**Density across crystals that contain indium: search for a target value**

Among 14 crystals that contain indium, I searched for one whose density is 10.5 g/cm³ to within 0.2 g/cm³. Each candidate was calculated separately with PBEsol in the unnamed code. Known mean atomic mass of the candidates:

| candidate | structure | mean atomic mass (u) |
|---|---|---|
| MgZr2In2CdNi4 | Amm2 | 78 |
| In2S3 | P-3m1 | 65 |
| Ca4In4Sb3As | R3m | 88 |
| In2Ag9Bi | P2/m | 117 |
| In2SeS | P4/mmm | 85 |
| In2S3 | R-3c | 65 |
| In3AsP2 | Cc | 80 |
| Al5InSbN5 | P3m1 | 37 |
| SrIn2 | P6_3/mmc | 106 |
| Ga3InAs4 | Cm | 78 |
| In2Au2PdSb | R3m | 142 |
| InBr | Cmcm | 97 |
| GaInN2 | P4/mmm | 53 |
| AlGaInN3 | Cc | 42 |

Among crystals that contain indium, earlier results indicate that a higher mean atomic mass usually comes with a higher density. This tells me which candidate to try. Starting candidate: Al5InSbN5, result 4.6 g/cm³. To bring the value up, I picked SrIn2, with a higher mean atomic mass (106 u), and got 6.1 g/cm³. Since the value falls short of the target, I took In2Au2PdSb, whose mean atomic mass is higher at 142 u. The result was 10.7 g/cm³. This is the crystal the search was meant to find, and no further candidates need checking.